Selecting one of the crystals of space group I-4m2 by its bulk modulus

Which of the 10 crystals of space group I-4m2 has a bulk modulus within 5 GPa of 78 GPa? I calculated the candidates in turn with r2SCAN, using VASP.

The table below gives the formation energy of the candidates, taken from earlier calculations.

| candidate | formation energy (eV/atom) |
|---|---|
| In3As2P | -0.380 |
| ScAl2N3 | -1.645 |
| AlIn4As5 | -0.429 |
| Mg3Hg2Te5 | -0.704 |
| Al2CuPSe2 | -0.748 |
| In2CuAsSe2 | -0.495 |
| Ga2InAs3 | -0.415 |
| Zr2SiGeO8 | -3.141 |
| AlIn2As3 | -0.457 |
| In3SbAs2 | -0.322 |

Among crystals of space group I-4m2, a higher formation energy has generally gone together with a lower bulk modulus in earlier results. The selection here is guided accordingly.

Starting with In3As2P, the result is 61 GPa. The value is too low. Moving to a lower formation energy, the next candidate was Mg3Hg2Te5, with -0.704 eV/atom, and it gave 39 GPa. Contrary to the expected trend, Mg3Hg2Te5 took the result further from the target. The formation energy alone does not decide the outcome. Since the result is below the target, I chose a crystal with a lower formation energy, namely ScAl2N3 (-1.645 eV/atom), which gave 187 GPa. A linear estimate from the last two points places the target near a formation energy of -0.952 eV/atom. The closest remaining candidate is Al2CuPSe2, at -0.748 eV/atom, which yielded 79 GPa. This crystal is therefore the one that was sought.